Among 12 crystals that contain indium, we look for a maximum zone-centre phonon frequency without LO shift of 179 cm⁻¹, within 10 cm⁻¹. Calculations with MACE-MPA-0+D3(BJ) in MACE 0.3.16 handle one candidate at a time.

Previous work has computed the volume per atom for each candidate. The table collects these values.

| candidate | structure | volume per atom (Å³) |
|---|---|---|
| InAgI2Br2 | P2/m | 31.473 |
| Al2InSbAs2 | Imm2 | 26.129 |
| AlInSe3 | R32 | 22.753 |
| In2SeS | P6_3mc | 28.788 |
| LaIn2AsO6 | P-3m1 | 14.719 |
| InB3PN3 | Pmm2 | 12.524 |
| Y2GaInSe6 | P-6m2 | 27.191 |
| Sc3In2N5 | R-3m | 11.732 |
| Al2GaInSb4 | Pmm2 | 30.162 |
| YSc2InN4 | R3m | 12.362 |
| GaIn3Se2S2 | R3m | 27.082 |
| Y2GaInN4 | R3m | 12.776 |

The choice of candidates draws on a trend seen in crystals that contain indium. There, a larger volume per atom mostly goes with a lower maximum zone-centre phonon frequency without LO shift.

Starting with InB3PN3, we get 1268 cm⁻¹. That is too high, so the next candidate should have a larger volume per atom. The choice is InAgI2Br2, whose volume per atom is 31.473 Å³. It gives 186 cm⁻¹. This crystal is the one the search was looking for.